Task: find the biaxial strain in the (100) plane that gave Al4GaInN6 (Cm) a volume per atom of 11.25 Å³, to within 0.02 Å³. The calculations were done with PBEsol in VASP. Calculations were limited to the settings -1.6, -0.8, 0, +0.8 and +1.6 %.

At 0 %, the first calculation gave 11.36 Å³. At this stage the value was too high. It is known that stretching a crystal usually gives it more volume. The search therefore continued with -0.8 %, and the result was 11.25 Å³. The value was within the tolerance of the target, which ended the search.